The question is which share of As replaced by P gives AlGaSbAs (P3m1) a mean nearest-neighbour distance of 2.450 Å, to within 0.003 Å, and it is answered by PBE+D3(BJ) calculations in GPAW 26.7.0. Calculations are available only at 0, 33.3, 66.7 and 100 %, so the answer has to be chosen from among these settings.

The search opens with a run at 0 %, which gives 2.519 Å. We started at one end of the available settings, and the value there is too high. Only the settings on the opposite side can help, so the next run uses 33.3 % and yields 2.479 Å. A straight line through the last two runs reaches the target at about 57 %. The nearest available setting is 66.7 %, which gives 2.465 Å. Since the last step helped without reaching the target, we continue in the same direction to 100 %. The result is 2.451 Å. That is close enough to the target, and the search is complete after four runs.